## Biaxial strain in the (110) plane as a control on the density of Cd3Pb3Se4S2 (P4mm)

The aim here is to find the biaxial strain in the (110) plane at which Cd3Pb3Se4S2 (P4mm) attains a density of 6.977 g/cm³, to within 0.020 g/cm³. The density is computed with PET-OMat-S in UPET 0.3.1. It should be kept in mind that the calculations were restricted to -1.6, -0.8, 0, +0.8 and +1.6 %.

A first calculation at 0 % gives a value of 7.072 g/cm³.

The current value is too high, and the physics offers a clear guide here: stretching a crystal usually lowers its density. Following this, the search turns to +1.6 %, where the value is 6.886 g/cm³.

A linear estimate from the last two results places the target near +0.82 %. We therefore run at +0.8 %, the closest available setting, and obtain 6.981 g/cm³.

The run at +0.8 % gives 6.981 g/cm³, which meets the target of 6.977 g/cm³. In total, three runs were needed.

Taken together, the runs described above are shown in the table that follows, in the order they were completed.

\begin{tabular}{lr}
\hline
strain (\%) & density (g/cm³) \\
\hline
0 & 7.072 \\
1.6 & 6.886 \\
0.8 & 6.981 \\
\hline
\end{tabular}